For Sn2SeS (single layer), we look for the strain along the line at right angles to a shortest lattice vector under uniaxial stress at which the minimum direct gap comes to 1.208 eV, allowing a deviation of 0.006 eV. Each run uses PBE in FLEUR. Calculations are available only at the following settings: 0, +0.8, +1.6 and +3.2 %.

Starting at 0 %, the calculation yields 1.192 eV. Our first choice was an extreme setting, and it produced a value that is too low. Only one side of the range is left to search. Running +0.8 % gives 1.221 eV. Both neighbours, 0 % and +0.8 %, miss the target of 1.208 eV, although it lies between their results. The nearer is +0.8 %, with 1.221 eV. By linear interpolation, the target would be met at about +0.44 %.